Here the task is to tune the biaxial strain in the (001) plane until the in-plane stress of Ge (diamond) is 2.25 GPa, within 0.30 GPa. The runs are done with PBE in VASP. You can only run the calculation at the following settings: -2.4, -1.2, +1.2 and +2.4 %.

We start at -1.2 % and get -1.42 GPa. So far the value is too low. Since more stretching needs more tensile stress, the next run uses +1.2 %, which gives 1.25 GPa. Drawing a straight line through the last two results, we expect the target at about +2.1 %. We run at the closest available setting, +2.4 %, and get 2.39 GPa. The result is within the tolerance, and the search is finished after three runs.